Finding the share of S replaced by Te at which Zn4SeS3 (Amm2) reaches a target lattice parameter a

Which share of S replaced by Te gives Zn4SeS3 (Amm2) a lattice parameter a of 4.049 Å? We accept results within 0.020 Å. The calculations use SIESTA 5.4.2 with LDA. We can only run the calculation at 0, 33.3, 66.7 and 100 %. No other settings are available.

We begin with 33.3 % and obtain 3.909 Å. The value is too low. We do not yet know the direction, so a second run is made at 0 %. The result is 3.782 Å. A linear estimate puts the target at about 70 %. We choose the nearest setting, 66.7 %. The run gives 4.047 Å. This is close enough to 4.049 Å. The search ends after three runs.